### Searching films with (10-10) faces for a given ionisation energy

The question addressed here is which of 9 films with (10-10) faces reaches an ionisation energy of 4.872 eV, allowing a deviation of 0.060 eV. Candidates were calculated singly with PBE in GPAW 26.7.0. The following table lists the band gap of each candidate, taken from earlier calculations.

| candidate | crystal structure | film | band gap (eV) |
|---|---|---|---|
| CuCl(10-10) | wurtzite | 6.6 Å | 1.164 |
| AlInS3(10-10) | R-3 | 5.5 Å | 1.736 |
| MgCdSe2(10-10) | P6_3mc | 11.2 Å | 1.194 |
| AlSb(10-10) | wurtzite | 11.4 Å | 1.038 |
| Mg5ZnO6(10-10) | P31m | 14.9 Å | 2.768 |
| Zn3Te2Se(10-10) | – | 11 Å, Se at the surface | 1.406 |
| HgTe(10-10) | P3_121 | 6.8 Å | 0.668 |
| K2TiF6(10-10) | P-3m1 | 20.2 Å | 4.772 |
| MgCd2Se3(10-10) | P6_3mc | 3.8 Å | 2.017 |

For films with (10-10) faces, earlier results indicate that the ionisation energy is mostly higher where the band gap is larger. The choice of candidates follows this tendency. A first calculation on Mg5ZnO6(10-10) yields 5.553 eV. As the result exceeds the target, the search moves to a smaller band gap. The next candidate, AlInS3(10-10) (1.736 eV), yields 6.376 eV. The result for AlInS3(10-10) does not follow the expected trend and moves away from the target. The band gap is therefore only a partial guide, and further candidates are considered. The next candidate is AlSb(10-10), selected for its smaller band gap of 1.038 eV, since the previous value was too high. Its result is 4.855 eV. This crystal meets the target within the tolerance and is the one sought.